Searching among crystals that contain indium for a chosen maximum zone-centre phonon frequency without LO shift

Our question is which of 10 crystals that contain indium has a maximum zone-centre phonon frequency without LO shift of 1138.69 cm⁻¹, allowing a tolerance of 20.00 cm⁻¹. We calculate the maximum zone-centre phonon frequency without LO shift with PET-MAD-S 1.6 in UPET 0.3.1, one candidate after another. For each candidate we also know the volume per atom from previous calculations. These values are collected in the following table.

```json
[
  {"candidate": "MgZrInRu", "structure": "P4mm", "volume per atom (Å³)": 19.2},
  {"candidate": "InAuSn3", "structure": "Cc", "volume per atom (Å³)": 25.2},
  {"candidate": "AlGaIn2Sb4", "structure": "P3m1", "volume per atom (Å³)": 32.1},
  {"candidate": "Ga4In4As3P5", "structure": "P1", "volume per atom (Å³)": 23.8},
  {"candidate": "InAgB4C4", "structure": "P2/m", "volume per atom (Å³)": 10.8},
  {"candidate": "In2W2BC", "structure": "Amm2", "volume per atom (Å³)": 14.6},
  {"candidate": "GaIn2N3", "structure": "Imm2", "volume per atom (Å³)": 14.1},
  {"candidate": "InS", "structure": "rock salt", "volume per atom (Å³)": 22.4},
  {"candidate": "InAgAsCl", "structure": "P3m1", "volume per atom (Å³)": 28.0},
  {"candidate": "In3AuP4", "structure": "Pmmm", "volume per atom (Å³)": 20.8}
]
```

We can let earlier results guide the search. Among crystals that contain indium, those with a larger volume per atom have mostly shown a lower maximum zone-centre phonon frequency without LO shift.

Our first choice is InAgAsCl. Its maximum zone-centre phonon frequency without LO shift turns out to be 236.72 cm⁻¹. The result is too low. Following our rule, we turn to InAgB4C4, which has a smaller volume per atom of 10.8 Å³, and obtain 1136.49 cm⁻¹. That is close enough to 1138.69 cm⁻¹, which makes this crystal the one we wanted. We needed two runs to find it.